The goal is a density of 4.418 g/cm³ for Y (hcp), within 0.010 g/cm³. We look for the biaxial strain in the (0001) plane that gives it. The runs use PET-OMat-S in UPET. Nothing between the listed points is computed. The available settings are -1.2, 0, +1.2 and +2.4 %.

First try: 0 %. That gives 4.494 g/cm³. The value came out too high. What we know is that stretching a crystal usually lowers its density. So +2.4 % is the sensible next step. It gives 4.353 g/cm³.

Draw a straight line through the last two runs. It hits the target at about +1.3 %. The nearest setting we can use is +1.2 %, and it gives 4.425 g/cm³. This meets the target 4.418 g/cm³ within the tolerance. No more runs are needed.

All the runs are collected in the table that follows. The order is the order in which they were made.

```
strain (%)  density (g/cm³)
0                     4.494
2.4                   4.353
1.2                   4.425
```